Choosing the pressure for PtMo3 (Pm-3n) to reach a set mean nearest-neighbour distance

Which pressure gives PtMo3 (Pm-3n) a mean nearest-neighbour distance of 2.52 Å, within 0.01 Å? To find out, we ran AM05 calculations in SIESTA at several settings. We were able to run the calculations at 0, 5, 10 and 20 GPa, and at no other settings.

A first calculation at 0 GPa gives a value of 2.55 Å. With the value too high, the choice of the next setting follows from the fact that pressure usually brings the atoms closer together. Accordingly, 10 GPa is tried next, and it yields 2.52 Å. The result is close enough to the target of 2.52 Å, and the search stops after two runs.